Here we search 10 films with (11-20) faces that contain phosphorus for an electron affinity of 5.04 eV, allowing 0.03 eV. The calculations use LDA in GPAW and treat one candidate at a time. We take the crystal structures as relaxed earlier with PBEsol. The following table gives the band gap for each candidate, as obtained in earlier calculations.

```
candidate	crystal structure	film	band gap (eV)
In3SbP2(11-20)	P3m1	6.5 Å	0.435
BeGeAsP(11-20)	R3m	3.8 Å	1.142
Ga3AsP2(11-20)	P3m1	7.8 Å	1.083
In2AsP(11-20)	R3m	8.5 Å	0.960
Al2GaAs2P(11-20)	P3m1	5.9 Å	0.287
B10Sb2P3N5(11-20)	–	7 Å, Sb at the surface	0.367
Ga3SbAsP(11-20)	P3m1	6.1 Å	0.173
GaInSbP(11-20)	R3m	8.5 Å	0.910
GaIn2P3(11-20)	P3m1	8.1 Å	1.219
KZnP(11-20)	–	8 Å, K at the surface	1.230
```

To choose among the candidates, we use a trend seen in earlier results for films with (11-20) faces that contain phosphorus: those with a larger band gap mostly show a smaller electron affinity. The calculation for In3SbP2(11-20) comes first and gives 4.69 eV. Since the value is too low, the next candidate should have a smaller band gap. We take Ga3SbAsP(11-20), with 0.173 eV, which gives 5.02 eV. This crystal is the one we were looking for, so the search ends here.